A search over the biaxial strain in the (100) plane for a given density of Co5RhW2 (Amm2)

Task: find the biaxial strain in the (100) plane that gave Co5RhW2 (Amm2) a density of 12.98 g/cm³, to within 0.03 g/cm³. The calculations were done with PET-OMat-S in UPET 0.3.1. The available settings were 0, +1, +2 and +3 %, and no calculations were made between or beyond them.

At 0 %, the first calculation gave 13.16 g/cm³.

At this stage the value was too high. It is known that stretching a crystal usually lowers its density. The search therefore continued with +2 %, and the result was 12.80 g/cm³.

The linear estimate from the last two runs was about +1.0 %. The closest setting available was +1 %, and it gave 12.98 g/cm³.

With the result inside the tolerance around the target of 12.98 g/cm³, the search finished after three runs.